## Tuning the band gap of AlB5N6 (Cm) by biaxial strain in the (001) plane

Which biaxial strain in the (001) plane gives AlB5N6 (Cm) a band gap of 4.52 eV, within 0.01 eV? Runs with LDA in GPAW settle it. The available settings are 0, +0.8, +1.6 and +2.4 %, and no others can be run.

A run at 0 % yields 4.42 eV.

Starting at the extreme setting left a value that is too low. Every remaining setting lies on one side. The next run uses +0.8 % and gives 4.52 eV. The result lies within the tolerance, so no further run is needed.